The task: among 13 crystals of space group Pm, find one with a density of states near the Fermi level of 0.361 states/eV per atom, within 0.020 states/eV per atom. Each candidate takes an optB88-vdW calculation in CP2K 2026.2, run one after another.

We already have the mean atomic mass for all of them, as listed below.

```
candidate     mean atomic mass (u)
HfTaSe2S2                     96.9
Ni2PdPtSiGe3                  83.1
Zr3TaSi2Ge2                   82.0
Ti3TaSi3Ge                    60.2
Zr3HfSi2Ge2                   81.7
Zr3NbSi2Ge2                   71.0
PdPtTe2S2                    103.5
Co2Pt2Si3Ge                   83.1
V3WSi2Ge2                     67.3
ZrNb2RuSi4                    61.3
Ni4SiGe3                      60.1
TiNbTe2Se2                    92.3
Pt4SiGe3                     128.3
```

Among crystals of space group Pm, a higher mean atomic mass mostly goes with a lower density of states near the Fermi level, according to earlier results. This helps us choose.

1. Candidate one is PdPtTe2S2, and its density of states near the Fermi level is 0.215 states/eV per atom.
2. The result is below the target, so we move to a lower mean atomic mass. The crystal Ni2PdPtSiGe3, at 83.1 u, gives 0.348 states/eV per atom.

That matches 0.361 states/eV per atom closely enough, and we have found our crystal.